I looked for the shear strain between [001] and [110] at which BaSrHf2O6 (P4/mmm) has a band gap of 3.93 eV, within 0.03 eV. The runs used r2SCAN in VASP. The calculations can only be done at 0, +2.25, +4.5 and +6.75 %, so those are the values to pick from.

I started at 0 %. That gave 4.25 eV. My first run was at an end of the range. The value came out too high. That leaves settings on one side only, so I moved to +4.5 %. It gives 4.01 eV.

A linear estimate from the last two runs puts the target near +6.0 %. I used +6.75 %, the closest setting available. The result was 3.88 eV. The search ends without a match. The target of 3.93 eV lies between the results for +4.5 % and +6.75 %, which are neighbouring settings. Both miss the tolerance. +6.75 % comes closest, with 3.88 eV. A line between the two points gives about +5.9 %.